Runs in VASP with r2SCAN are used to find the strain along [001] under uniaxial stress at which the transverse strain of YGaIn2N4 (Pm) comes to -0.72 %, to within 0.08 %. Runs are possible only at -2, -1, +1 and +2 %.

A first run is made at -2 %. It gives 0.77 %. So far the result is too high. It is known that a crystal that is stretched in one direction usually shrinks across it. The search therefore moves to -1 %, which gives 0.38 %.

Drawing a straight line through the last two results puts the target near +1.8 %. At +2 %, the nearest available, the value is -0.76 %. This lies close enough to the target of -0.72 %, and the search stops after three runs.